The question here is at which biaxial strain in the (11-20) plane the density of HgSe (P3_221) reaches 8.512 g/cm³, within 0.030 g/cm³. I answer it with calculations using r2SCAN+D3(BJ)-ATM in the unnamed plane-wave code. Runs are possible only at the following settings: -1.5, 0, +1.5 and +3 %.

I start at 0 %, which gives 8.676 g/cm³. So far the result is too high. It is known that stretching a crystal usually lowers its density. That points to +3 % as the next setting, and it gives 8.312 g/cm³.

Linearly, the last two runs point to about +1.4 %. The run at +1.5 %, as close as the settings allow, gives 8.498 g/cm³. With this result inside the tolerance, the search is complete after three runs.

For reference, here are all of these runs in the order they were carried out.

```
strain (%)  density (g/cm³)
0                     8.676
3                     8.312
1.5                   8.498
```